**Worked solution: a target shear modulus among crystals of space group Amm2**

Question: which of these 11 crystals of space group Amm2 reaches a shear modulus of 63 GPa, within 3 GPa? I answer it by calculating candidates one by one with SevenNet-l3i5 in SevenNet. Here is the volume per atom of each candidate as known from earlier calculations.

| candidate | volume per atom (Å³) |
|---|---|
| Zr2HfAl3Ni3 | 15.9 |
| MgZnGe4O10 | 11.1 |
| Zn3CdTe2SeS | 27.2 |
| TaNb2Co3SiGe2 | 14.1 |
| Sr4InAuN2 | 25.4 |
| K2NaLiTa4O12 | 12.9 |
| IrWO5 | 13.5 |
| Zn2Cd2Te2SeS | 28.6 |
| TaNb2C3 | 11.7 |
| In4As3P | 28.9 |
| Hf2Co4SiGe3 | 14.3 |

Among crystals of space group Amm2, a larger volume per atom has mostly gone with a lower shear modulus in earlier results, and this guides my choice.

1. For Zn3CdTe2SeS, my first candidate, I obtain 18 GPa.
2. The result is below the target. Next I try Zr2HfAl3Ni3, whose volume per atom is smaller (15.9 Å³), and obtain 23 GPa.
3. To bring the value up I need a smaller volume per atom, so I calculate MgZnGe4O10 (11.1 Å³) and find 66 GPa.

This is the crystal I was looking for, found after three runs.